Finding the biaxial strain in the (100) plane that gives LiTaO3 (C2/c) the wanted band gap

To find the biaxial strain in the (100) plane that brings the band gap of LiTaO3 (C2/c) to 4.111 eV, within a tolerance of 0.004 eV, a sequence of PBE calculations was run with SIESTA 5.4.2. Because runs can be performed only at -3, -2, -1 and 0 %, the discussion that follows is confined to these settings.

Starting at 0 %, one obtains 4.133 eV. A value that is too high at the very end of the range leaves only the settings on one side to be tried, and the search accordingly moved to −1 %, where the result was 4.109 eV. The result is therefore close enough to the target, and the search concluded after two runs.